Target: a volume per atom of 18.144 Å³ ± 0.006 Å³ for Hf4CoP (P4/mcc). Setting varied: strain along [001] under uniaxial stress. Method: CHGNet 0.3.0, run in the chgnet package. Runs are possible only at the following settings: -2.25, -1.5, -0.75 and 0 %.

At −2.25 % the first run gives 18.054 Å³. −0.75 % is chosen next, because the value is too low and stretching a crystal usually gives it more volume. It gives 18.140 Å³. That is within the tolerance. The search stops here, after two runs.